### Searching crystals of space group Pmm2 for one with a wanted density

You wanted to know which of the 13 crystals of space group Pmm2 has a density of 3.6 g/cm³, within 0.2 g/cm³. Since the density has to be calculated for one candidate at a time, I ran them one after another with PBEsol in VASP 6.6.1.

I started from the known mean atomic mass of each candidate, listed in the table below.

```
candidate	mean atomic mass (u)
Nb4Zn2Al6AgSi3	54
Ni2PtSi2Ge	74
In2B2As3P	63
Fe2CoPt2Ir3	142
Nb3Zn	86
Pb5C3	134
Zr5Nb	92
ScCuTeS	67
Ti2CuPd	66
Co2AgSn	86
ZnGeCS	46
MnNiAs	63
MgNiPBr	48
```

Since earlier results for crystals of space group Pmm2 show that a higher mean atomic mass mostly comes with a higher density, I let this guide the choice.

1. To begin with I took Pb5C3, which gave 9.9 g/cm³.
2. This was too high, which called for a lower mean atomic mass. I chose Nb3Zn at 86 u, and the result was 8.5 g/cm³.
3. Being too high, the result pointed to a crystal with a lower mean atomic mass. That was MgNiPBr, at 48 u, with a result of 3.7 g/cm³.

This is therefore the crystal the search was meant to find, reached after three runs.